**Tuning the lattice parameter a of Si4GeC5 (Cm) by pressure**

The target is a lattice parameter a of 10.312 Å for Si4GeC5 (Cm), with a tolerance of 0.009 Å. The pressure is varied between runs, each calculated with PBE in VASP 6.6.1. At settings other than 0, 4, 8 and 12 GPa, no runs could be done.

At 0 GPa, the first calculation yields 10.376 Å. It is known that pressure usually shortens the lattice parameters. With the current value too high, the search therefore moves to 4 GPa, where the result is 10.311 Å. This result is close enough to the target of 10.312 Å, so the search stops here, after two runs in total. By interpolation between the runs, the setting that gives exactly 10.312 Å is about 3.94 GPa.